Searching crystals of space group P4/mmm for a target density

This search looks for a density of 6.68 g/cm³, within 0.20 g/cm³, among 13 crystals of space group P4/mmm. Each candidate is calculated in turn with PBEsol in VASP. For guidance, the known mean atomic mass of each candidate appears below.

```
candidate   mean atomic mass (u)
BaHfIn2O6                   64.1
Ca2HfNbO6                   44.8
Sr2CaTi3O9                  33.5
LaVSO2                      50.8
LaPbS2                     102.6
Cs2LiInBr6                  86.7
KGdRu2O6                    49.4
BaNb2SnO6                   53.8
Ca2ZrSnO6                   38.6
LuGaN2                      68.2
Sr2CoNiO6                   38.9
ZnPbSe2                    107.6
NiAg2Rh                     94.3
```

Among crystals of space group P4/mmm, those with a higher mean atomic mass mostly have a higher density, according to earlier results. The search uses this trend. The search begins with Ca2ZrSnO6. Its density is 4.79 g/cm³. The value lies below the target, so we move to a higher mean atomic mass. BaHfIn2O6 has 64.1 u and gives 7.86 g/cm³. The last two results define a straight line. It meets the target at a mean atomic mass of roughly 54.3 u. We take BaNb2SnO6 (53.8 u), the nearest candidate left, and obtain 6.71 g/cm³. It matches 6.68 g/cm³ within the tolerance. The search ends after three runs.